### A search of films that contain sulfur for a specified ionisation energy

Which of 15 films that contain sulfur has an ionisation energy of 4.213 eV, within 0.090 eV? We calculated the ionisation energy with PBE in GPAW, one candidate at a time. Earlier calculations provide the mean nearest-neighbour distance for all candidates, as summarised below.

```
candidate         crystal structure                     film  mean nearest-neighbour distance (Å)
In2SeS2(100)                     C2                    9.9 Å                               2.5449
Zn2BeTeS2(010)                 Imm2                    7.8 Å                               2.2827
GaCuSeS(11-20)                 P3m1                    7.9 Å                               2.3458
Li2S(110)              antifluorite                    4.0 Å                               2.3829
Mn2HgS3(100)                   Imm2                    4.1 Å                               2.3705
KTiS2(11-20)                   R-3m                    5.5 Å                               2.5748
MgZn2CdS4(11-20)               P3m1                    6.0 Å                               2.3407
Pb5TeS4(010)                   C2/m                    4.3 Å                               2.7559
Cd4SeS3(010)                     Cm                   10.6 Å                               2.5325
Na2S(110)              antifluorite                   11.6 Å                               2.7888
SnPb2SeS2(11-20)               P3m1                    6.4 Å                               2.6545
BaSrS2(001)                       –  12 Å, Ba at the surface                               3.0305
PbS(10-10)                   P6_3mc                    3.6 Å                               2.8090
BaAg2S2(11-20)                P-3m1                    4.4 Å                               2.5934
NaLiAl2S4(11-20)               P3m1                    3.8 Å                               2.4058
```

Among films that contain sulfur, a larger mean nearest-neighbour distance has mostly been found together with a lower ionisation energy in earlier results, and the selection of candidates was guided accordingly.

The first candidate, In2SeS2(100), gives an ionisation energy of 5.923 eV. Since the result is too high, PbS(10-10), whose mean nearest-neighbour distance is larger at 2.8090 Å, was calculated next, giving 4.241 eV. As this value matches the target within the tolerance, the search ends with this crystal, after two runs in total.